## Searching crystals of space group Pmn2_1 for a target bulk modulus

Here we go through 12 crystals of space group Pmn2_1, calculating the bulk modulus of one at a time with PET-OMat-S in UPET, until one reaches 201.1 GPa within 7.0 GPa. The table below lists the volume per atom of each candidate, taken from earlier calculations.

| candidate | volume per atom (Å³) |
|---|---|
| Ti2CoNiSi2 | 13.110 |
| W3MoN4 | 10.307 |
| V3O2F4 | 12.116 |
| NiPdB2 | 9.367 |
| IrGeP | 16.252 |
| ZrHfAs4 | 19.175 |
| SrHfRu2Ge2 | 19.488 |
| Ag2As2PBr | 25.864 |
| Ir2SiGe | 15.300 |
| GaInN2 | 13.789 |
| CoPdGe2 | 14.931 |
| BaCaH4 | 15.387 |

The choice is guided by a trend seen in earlier results for crystals of space group Pmn2_1: a larger volume per atom mostly means a lower bulk modulus.

First we calculate V3O2F4 and obtain 118.8 GPa. The result is below the target. Next is NiPdB2, with a smaller volume per atom of 9.367 Å³, which gives 200.7 GPa. This is the crystal we were after, which ends the search after two runs.